## Search of crystals of two elements for a wanted minimum direct gap

To find a crystal among 9 crystals of two elements with a minimum direct gap of 1.3 eV (within 0.1 eV), I calculated candidates one at a time using LDA in SIESTA.

From earlier calculations, the formation energy of each candidate is already known:

| candidate | formation energy (eV/atom) |
|---|---|
| ZnS (P6_3/mmc) | −0.558 |
| HfO2 (Pca2_1) | −4.020 |
| MgI2 (CdI2 type) | −1.517 |
| Mg2C3 (C2/m) | 0.273 |
| SiGe7 (Amm2) | 0.107 |
| GaTe (C2/m) | −0.312 |
| Si5Ge3 (P-43m) | 0.012 |
| Na3Sb (P6_3/mmc) | −0.484 |
| MoS2 (R3m) | −1.195 |

Among crystals of two elements, a higher formation energy mostly goes with a smaller minimum direct gap, at least in earlier results. That is a useful guide here.

Starting with Si5Ge3, the result is 0.4 eV. The value falls short, so the choice falls on ZnS, which has a lower formation energy of −0.558 eV/atom. It gives 1.3 eV. This crystal matches 1.3 eV within tolerance, which ends the search.